# The volume per atom across crystals that contain magnesium and how to hit a target

Using VASP with LAK, we calculate the volume per atom of 12 crystals that contain magnesium one at a time until one comes within 0.80 Å³ of 33.84 Å³. For guidance, the table below gives the known mean atomic mass of every candidate.

| candidate | mean atomic mass (u) |
|---|---|
| KMgF3 (cubic perovskite) | 24 |
| MgGe2TeO6 (Fm-3m) | 39 |
| CaMgTe4 (P2_1/c) | 96 |
| MgZnSe2 (P3m1) | 62 |
| MgCdSe2 (P-4m2) | 74 |
| Mg2CdPb (F-43m) | 92 |
| Mg3ZnO4 (P4/mmm) | 25 |
| Na2MgS2 (P-4m2) | 27 |
| MgH2 (Imma) | 9 |
| Mg2P2O7 (C2/m) | 20 |
| Mg3ZnSi2Ge2O12 (P1) | 27 |
| Mg2TeSe (R3m) | 64 |

The choice is guided by earlier results for crystals that contain magnesium: those whose mean atomic mass is higher mostly have a volume per atom that is larger.

1. Starting with MgGe2TeO6, the calculation gives 12.05 Å³.
2. Since the result is below the target, the next candidate should have a higher mean atomic mass. We pick CaMgTe4 (96 u), which gives 34.22 Å³.

It therefore matches the target of 33.84 Å³, and the search is complete.